Task: find the pressure at which the lattice parameter c of HgPb2Se3 (P-3m1) reaches 10.00 Å, within 0.02 Å. Each trial is a PBE calculation in VASP. For this exercise, the available settings are limited to 0, 1.5, 3 and 6 GPa.

The first run, at 0 GPa, gives 10.41 Å. So far the result is too high, and it is known that pressure usually shortens the lattice parameters. The search therefore continues with 3 GPa and obtains 10.20 Å. Taking a straight line through the last two points, the target falls at about 5.9 GPa. Running at the nearest setting, 6 GPa, gives 10.01 Å. With this, the result is within the tolerance and we stop after three runs.